### On the effective electron mass of crystals that contain tellurium and the choice of a crystal with a set value

The question is which of 10 crystals that contain tellurium has an effective electron mass of 0.40 mₑ, within 0.02 mₑ. The effective electron mass is calculated with LDA in GPAW, one candidate at a time. The crystal structures used in these calculations had previously been relaxed with PBEsol.

The candidates and their band gap, as known from earlier calculations, are set out below.

```
candidate           band gap (eV)
CsPTeH2O3 (Cm)                2.5
Bi4Te3S3 (Cm)                 0.5
AlCd2AgTe4 (I-42m)            0.7
Li8Te3O (Pm-3m)               1.4
Mg2ZnCdTe4 (Cm)               1.3
Li8TeO3 (Pm-3m)               1.7
KLiZnTe2 (I-4m2)              1.4
Cd3Te2S (I-4m2)               0.4
MgCd5TeSe5 (Cm)               0.4
Zn2CdHgTe4 (P-42m)            0.3
```

In earlier results for crystals that contain tellurium, the band gap and the effective electron mass mostly rise together, and this relation guided which candidate came next.

Starting with CsPTeH2O3, the calculation gives an effective electron mass of 0.62 mₑ.

As the value is above the target, Li8TeO3 is chosen next for its smaller band gap of 1.7 eV, and it gives 0.54 mₑ.

From the last two results, a linear estimate points to a band gap of about 0.3 eV. Among the crystals not yet calculated, Zn2CdHgTe4 lies nearest, at 0.3 eV, and gives 0.03 mₑ.

A linear estimate from the two latest results places the target near a band gap of 1.3 eV. The nearest remaining crystal is Mg2ZnCdTe4 (1.3 eV), which yields 0.12 mₑ.

Too low a value calls for a larger band gap, so Li8Te3O, with 1.4 eV, follows and gives 0.39 mₑ.

Its result meets the target of 0.40 mₑ within the tolerance, which identifies it as the crystal sought.